For LiScS2 (R-3m), the question is which pressure gives a band gap of 1.416 eV, to within 0.020 eV. It is answered with optB88-vdW calculations in SIESTA. Only the following settings can be calculated: 0, 2, 4 and 8 GPa.

The search starts at 0 GPa, which gives 1.485 eV. An extreme setting was tried first and gave too high a value. The remaining options all lie on one side, so 2 GPa comes next: 1.422 eV. That meets the target of 1.416 eV within the tolerance, and the search stops after two runs.